For NbCr2Si6 (C222), I look for the biaxial strain in the (001) plane at which the density comes to 5.283 g/cm³, within 0.020 g/cm³, using PBE in GPAW. The available runs cover -2, -1, 0, +1 and +2 %, with nothing in between.

At 0 %, the first run comes out at 5.197 g/cm³. The value so far is too low. Since stretching a crystal usually lowers its density, I move to -1 %, which gives 5.277 g/cm³. That result is close enough to 5.283 g/cm³, and the search ends after two runs.